Calculations with LDA, carried out in FLEUR MaX-R8.1, are used to find the pressure that brings the Fermi velocity of NiPtSi (half-Heusler) to 7.2 ×10⁵ m/s, within 0.1 ×10⁵ m/s. Structural relaxation preceded these calculations and was done with PBE. The data cover the settings 0, 5, 10, 15 and 20 GPa and no others.

At 0 GPa, the starting point, the result is 6.4 ×10⁵ m/s.

Too low a value at the very first setting, which lies at one end of the range, leaves settings on one side only. Of these, 10 GPa is tried next and gives 6.8 ×10⁵ m/s.

On a straight line through the previous two results the target falls at about 20.0 GPa. Running at 20 GPa, the nearest setting, gives 7.2 ×10⁵ m/s.

That result meets the target of 7.2 ×10⁵ m/s within the tolerance, so no further runs are needed.